Which of 13 films with (11-20) faces has an ionisation energy within 0.08 eV of 6.76 eV? Candidates are calculated one by one with PBEsol in VASP.

The band gap of each candidate is known from earlier calculations and is listed below.

```
candidate,crystal structure,film,band gap (eV)
SiGe2Sn(11-20),P3m1,"6.2 Å, H-capped",1.77
Ga2SbAs(11-20),–,"8 Å, As at the surface",0.73
MgPbO3(11-20),R3c,5.4 Å,0.86
Cd2H2BrClO2(11-20),P3m1,3.7 Å,3.35
KNaF2(11-20),R-3m,8.7 Å,4.83
Ge4SnTe2S3(11-20),R3m,6.0 Å,0.49
Al5Sb4As(11-20),R3m,8.6 Å,0.69
NaInSe2(11-20),R-3m,7.9 Å,1.81
Ag6TeO6(11-20),R-3,10.3 Å,0.26
B3PN2(11-20),P3m1,5.5 Å,1.04
Li2IBr(11-20),–,"8 Å, I at the surface",4.54
InAgS2(11-20),P3m1,8.2 Å,0.90
AlB3N4(11-20),P3m1,4.0 Å,1.66
```

To steer the search, the trend from earlier results for films with (11-20) faces is used. Where the band gap is larger, the ionisation energy is mostly higher as well.

1. Starting with Ga2SbAs(11-20), the result is 4.74 eV.
2. Below target. Next is Li2IBr(11-20), chosen for its larger band gap (4.54 eV), with the result 6.79 eV.

This is within the tolerance. The search ends after two runs with this crystal.